At which biaxial strain in the (001) plane does the band gap of SiGe3O8 (Cmmm) come to 1.925 eV, within 0.010 eV? Calculations with LDA in FLEUR are used to answer this. The geometries were taken from an earlier relaxation with PBEsol. Calculations are available only at the following settings: 0, +1, +2 and +3 %.

The first run, at +1 %, gives 2.085 eV. The value is too high. As a single run gives no direction, a second is made at +3 %, giving 1.926 eV. This is within the tolerance, and the search ends after two runs.